We searched for the thickness of a film with (001) faces that brings the work function of NbS2 (I4_1/amd) to 5.059 eV within 0.010 eV, using PBEsol in VASP 6.6.1. The possible settings are 4.8, 7.2, 9.5 and 11.9 Å, and no others.

The first run, at 4.8 Å, gives 4.942 eV. With the first run at an extreme setting and its value too low, the search can only continue to one side. 9.5 Å gives 5.091 eV. The results at 4.8 Å and 9.5 Å enclose the target. At 7.2 Å, between them, we get 5.052 eV. The result is within tolerance, which ends the search after three runs.